For V3Mn3Sn2 (Pm) I look for the pressure at which the lattice parameter b comes to 4.2405 Å, within 0.0030 Å, using PBEsol calculations in the unnamed plane-wave code. Runs are possible at 0, 2.5, 5 and 7.5 GPa, and at no other settings.

Starting at 0 GPa, I find 4.2624 Å.
I have a value that is too high. Because pressure usually shortens the lattice parameters, the next setting to try is 5 GPa, and it yields 4.2219 Å.
A linear estimate based on the last two runs points to about 2.7 GPa. At 2.5 GPa, the nearest available setting, the result is 4.2407 Å.
That meets the target 4.2405 Å within the tolerance, and I stop.